**Finding the strain along [0001] under uniaxial stress that gives CoCO3 (R-3c) the wanted density**

At what strain along [0001] under uniaxial stress does the density of CoCO3 (R-3c) come to 4.20 g/cm³ (within 0.01 g/cm³)? To find out, we ran r2SCAN calculations in the unnamed plane-wave code. Only a fixed set of settings is available for runs, namely -1.5, 0, +1.5 and +3 %.

We start at 0 % and get 4.27 g/cm³. Given that stretching a crystal usually lowers its density, and with the last value too high, the search moves on to +1.5 %. That run gives 4.23 g/cm³. The last two runs, joined by a straight line, point to about +2.6 %. So we take +3 %, the closest available setting, which gives 4.20 g/cm³. This is close enough to 4.20 g/cm³: +3 % gives 4.20 g/cm³. That makes three runs altogether.